In this example we search 11 crystals of space group R-3m for one with a band gap of 0.573 eV, within 0.100 eV. Each candidate's band gap is calculated in turn with HSE03 in VASP 6.6.1. Note for beginners: the structures were not relaxed with the same method. That step was done beforehand with PBEsol.

The following table gives the mean atomic mass of each candidate. These values are already known.

```
candidate  mean atomic mass (u)
NaInO2                       42
Sc3AlN4                      27
LiCrO2                       23
LiCoO2                       24
CsLaS2                       84
K4ZnAs2                      53
KNa4AgSb2                    60
AgHF2                        37
K4ZnP2                       41
AgBiSe2                     119
Pb4SeS3                     125
```

In earlier results for crystals of space group R-3m, the mean atomic mass and the band gap mostly move in opposite directions, with a higher mean atomic mass going with a smaller band gap. This tells us which candidate to pick.

The search starts with AgHF2, for which we obtain 3.259 eV.

That is too high, so we pick a crystal with a higher mean atomic mass: AgBiSe2, whose mean atomic mass is 119 u. It gives 0.503 eV.

This is within the tolerance, so this crystal is the one we were looking for.